## Protocol: setting the band gap of WMoSeS3 (P3m1) through the biaxial strain in the (0001) plane

We look for the biaxial strain in the (0001) plane that brings the band gap of WMoSeS3 (P3m1) to 0.59 eV within 0.02 eV, calculating with r2SCAN+D3(BJ) in VASP 6.6.1. Within this protocol, a run can be made at each of -1.2, 0, +1.2 and +2.4 %, and at no setting outside this list.

A first calculation at +1.2 % returns 0.82 eV. A second run at 0 % is needed, as the value is too high and one point alone cannot show which way to go. It yields 0.98 eV.

Assuming a straight-line dependence through the last two runs, the target would be met at about +2.9 %. At +2.4 %, the nearest available setting, the result is 0.59 eV. That is within the tolerance, and no further run is needed.